The target is a bulk modulus of 225 GPa, with a tolerance of 7 GPa, among 12 crystals of three elements. Each candidate is calculated in turn with MACE-MPA-0 in MACE.

The table below lists the volume per atom of each candidate, taken from earlier calculations.

```
candidate         volume per atom (Å³)
Ni3SO6 (R3)                      9.381
PdPtSi2 (Pmc2_1)                14.983
Si4SnC5 (R3m)                   11.630
Al2FeB6 (C2/m)                   8.118
Al2NiPt (P2_1)                  13.643
LaInPt (P-62m)                  24.324
TiCO4 (I4_1/amd)                 8.678
IrRuSi2 (Pmn2_1)                14.004
MoSiN2 (R-3m)                    9.301
Nb3WO8 (Pmmm)                   12.338
KAl9Co2 (P6/mmm)                17.904
MgZnO2 (P-4m2)                  12.257
```

Within crystals of three elements, earlier results point to a lower bulk modulus for those with a larger volume per atom, in most cases. This serves as a guide in the search.

The first candidate is PdPtSi2, and its bulk modulus comes out as 166 GPa. Too low. The search turns to Si4SnC5, whose volume per atom of 11.630 Å³ is smaller, and finds 190 GPa. With the result too low, MoSiN2 follows, having a smaller volume per atom of 9.301 Å³. It gives 305 GPa. The result exceeds the target. Moving to a larger volume per atom, the next candidate is Ni3SO6 (9.381 Å³), which gives 225 GPa. Here the search is complete. This is the crystal that matches 225 GPa.